The task is to find, among 10 crystals that contain scandium, a crystal whose band gap is 0.6 eV within 0.1 eV. Each candidate is calculated in turn with PBEsol, using Quantum ESPRESSO.

The table lists the candidates together with their mean atomic masses, which are already known.

```
candidate   structure  mean atomic mass (u)
ScGaO3            R3c                 32.54
ScAlTeC           R3m                 52.89
ScAlN2          P-6m2                 24.99
ScZn2Te3H       P-6m2                 79.93
La2ScTiO6         R-3                 46.66
Sc3Ga2InN6       P2/m                 39.43
ScAlN2           Imma                 24.99
ScAu7Pt          Imm2                179.87
LiScPd2        P4/mmm                 66.18
Y2Sc2Al3N7         Cm                 31.91
```

For crystals that contain scandium, earlier results indicate that the band gap is mostly smaller where the mean atomic mass is higher. We let this steer the search.

Take Sc3Ga2InN6 first. Its calculated band gap is 1.2 eV. Too high, so a higher mean atomic mass is wanted. We take LiScPd2 (66.18 u), which yields 0.0 eV. Drawing a straight line through the two most recent results, we expect the target near a mean atomic mass of 52.81 u. The closest remaining candidate is ScAlTeC, at 52.89 u, which yields 0.6 eV. So this is the crystal we were seeking, and no further candidates need be examined.